### Screening of crystals that contain silver for density

Which of 13 crystals that contain silver has a density of 4.48 g/cm³, within 0.30 g/cm³? To answer this, the density is calculated for one candidate at a time with PBEsol in the unnamed code. Known values of the mean atomic mass for all candidates appear in the table below.

| candidate | structure | mean atomic mass (u) |
|---|---|---|
| GaAgBrN | R3m | 68 |
| CuAgRu2 | Pmmm | 93 |
| Cu2AgSbSe4 | I-42m | 84 |
| VAg4 | C2/m | 96 |
| AgGaS2 | I-42d | 60 |
| AlCuAg | half-Heusler | 66 |
| CdAg2SnTe4 | I-42m | 120 |
| Ta2AgSb3 | P-4m2 | 139 |
| VAgS3 | R3c | 51 |
| SrMg2Ag | P4/mmm | 61 |
| NaAgCl2 | P4/mmm | 50 |
| ScAgS2 | R3m | 54 |
| InCuAgPd | F-43m | 98 |

For crystals that contain silver, earlier results indicate that the density is mostly higher where the mean atomic mass is higher. This trend guides the choice.

Calculation begins with GaAgBrN, which gives 6.66 g/cm³. The value is above the target. Moving to a lower mean atomic mass, the search turns to NaAgCl2 (50 u), which gives 4.02 g/cm³. A straight line through the last two results places the target at a mean atomic mass of about 53 u. Of the remaining candidates, ScAgS2 comes closest (54 u), and it gives 4.50 g/cm³. Since its value falls within the tolerance, this crystal is the one sought.